Finding the biaxial strain in the (0001) plane that gives Si4Ge5Sn (R3m) a chosen strain normal to the plane

The task is to find the biaxial strain in the (0001) plane at which the strain normal to the plane of Si4Ge5Sn (R3m) reaches -1.18 %, within 0.10 %. Calculations with MACE-MPA-0 in MACE answer it. Only -2, -1, +1 and +2 % can be used. Other settings are not available for runs.

A first calculation at -2 % gives 1.36 %. The value so far is too high. It is known that a crystal that is stretched in a plane usually gets thinner across it. The next setting is therefore +1 %. It gives -0.63 %. A straight line through the last two runs reaches the target at about +1.8 %. The nearest available setting is +2 %. It gives -1.24 %. This lies within the tolerance. The search took three runs.